Finding the biaxial strain in the (0001) plane that gives NbMoSe4 (P-6m2) the right strain normal to the plane

Calculations with rev-vdW-DF2 in Quantum ESPRESSO are used to track down the biaxial strain in the (0001) plane at which the strain normal to the plane of NbMoSe4 (P-6m2) comes to 0.7 %, allowing a margin of 0.1 %. Runs are available at -1.5, -0.75, +0.75 and +1.5 % and at no other settings.

To begin with, a run at +0.75 % gives -0.3 %. So far the result is too low. Physics offers a guide here: a crystal that is stretched in a plane usually gets thinner across it. Following that hint, the next run uses -1.5 % and yields 0.7 %. The result sits close enough to the target to count as a hit, and the search finishes after two runs.